Finding the share of Cd replaced by Be that gives CdSe (wurtzite) a chosen gap between filled and empty levels

At what share of Cd replaced by Be does the gap between filled and empty levels of CdSe (wurtzite) reach 1.08 eV, to within 0.01 eV? We answer this with calculations using r2SCAN in VASP 6.6.1. Calculations are possible at 0, 5.56, 12.5 and 25 %, but not at any setting in between.

The first run, at 5.56 %, gives 1.18 eV. Since the value is too high and one run cannot indicate the direction, we try 12.5 % next. This gives 1.29 eV.

That moved the value away from the target. We therefore try the other side, at 0 %, and obtain 1.09 eV. That is within the tolerance, so the search finishes after three runs.